### Biaxial strain in the (110) plane needed for a given longitudinal speed of sound in SiC (zinc blende)

Calculations with PBEsol, run in Quantum ESPRESSO, were used to find the biaxial strain in the (110) plane that brings the longitudinal speed of sound of SiC (zinc blende) to 12.10 km/s, allowing a deviation of 0.01 km/s. For this question the available runs cover -2.25, -1.5, -0.75 and 0 % only.

At -1.5 %, the starting point, the calculation yields 12.29 km/s.

The result is above what is sought. To learn which way the setting should change, a second calculation is done at 0 %, which gives 12.10 km/s. The result lies within the allowed deviation from the target, so the search ends after two runs.